The aim is to find the isotropic strain at which the width of the top valence band of CsPbBr3 (cubic perovskite) reaches 1.74 eV, within 0.02 eV. Calculations with PBEsol in the unnamed plane-wave code are used to answer this. Runs can be performed at 0, +1.2, +1.8 and +2.4 %, and at no settings in between.

The first run, at 0 %, gives 2.07 eV. The opening run sat at one end of the available settings, and the value it produced was too high. The remaining candidates all lie on one side, so +1.2 % comes next. Its result is 1.84 eV.

From the last two runs, a linear estimate puts the target at about +1.72 %. The closest setting available is +1.8 %, and there the result is 1.73 eV. At +1.8 %, the calculation gives 1.73 eV, which meets the target of 1.74 eV. In total, three runs were needed.